**Screening crystals with the fcc structure for a target bulk modulus**

The search covers 15 crystals with the fcc structure. Sought: a bulk modulus of 179.5 GPa within 9.0 GPa, calculated with PET-MAD-S 1.6 in UPET, one candidate per run. Volume per atom of each candidate, from earlier calculations:

```json
[
  {"candidate": "Ir", "volume per atom (Å³)": 14.29},
  {"candidate": "Hf", "volume per atom (Å³)": 22.48},
  {"candidate": "Ga", "volume per atom (Å³)": 17.82},
  {"candidate": "Zr", "volume per atom (Å³)": 23.63},
  {"candidate": "Al", "volume per atom (Å³)": 15.93},
  {"candidate": "Ti", "volume per atom (Å³)": 17.73},
  {"candidate": "Ru", "volume per atom (Å³)": 13.59},
  {"candidate": "Mg", "volume per atom (Å³)": 22.91},
  {"candidate": "Au", "volume per atom (Å³)": 17.82},
  {"candidate": "Li", "volume per atom (Å³)": 20.97},
  {"candidate": "Ag", "volume per atom (Å³)": 17.46},
  {"candidate": "Pt", "volume per atom (Å³)": 15.42},
  {"candidate": "Pd", "volume per atom (Å³)": 14.89},
  {"candidate": "Rh", "volume per atom (Å³)": 13.75},
  {"candidate": "Re", "volume per atom (Å³)": 14.74}
]
```

Among crystals with the fcc structure, those with a larger volume per atom have mostly had a lower bulk modulus in earlier results. The choice follows this trend. The first candidate, Ti, gives 86.0 GPa. Being below the target, this result points to a crystal with a smaller volume per atom. Ir, whose volume per atom is 14.29 Å³, gives 273.4 GPa. Straight-line estimate: volume per atom 16.01 Å³. Next: Al, at 15.93 Å³. Result 83.4 GPa. A straight line through the last two results puts the target at a volume per atom of about 15.10 Å³. Nearest among those left: Pd (14.89 Å³), giving 174.2 GPa. This crystal is the one sought. Search complete.